## Searching crystals that contain sulfur for a target Fermi velocity

Target: a Fermi velocity of 2.91 ×10⁵ m/s, within 0.10 ×10⁵ m/s. Candidates: 11 crystals that contain sulfur. Method: PBEsol in SIESTA 5.4.2, one candidate per run. Each candidate's mean atomic mass is known in advance and listed below.

```
candidate,mean atomic mass (u)
KTiS2 (R-3m),37.8
TiS (NiAs type),40.0
Nb2SiS (Imm2),61.5
ZnCuS2 (P-4m2),48.3
TiAgS2 (R3m),55.0
ZrS (NiAs type),61.6
InBiS2 (P-6m2),97.0
HgPbSeS (P4/mmm),129.7
InS (zinc blende),73.4
TaSF2 (P4/mmm),62.8
AsS (rock salt),53.5
```

Within crystals that contain sulfur, earlier results indicate that the Fermi velocity is mostly higher where the mean atomic mass is higher. This guides which candidate comes next.

1. For AsS, the first candidate, the Fermi velocity comes out as 12.38 ×10⁵ m/s.
2. This is too high, so the next candidate has a lower mean atomic mass: KTiS2, at 37.8 u. It gives 2.91 ×10⁵ m/s.

This is the crystal the search was looking for.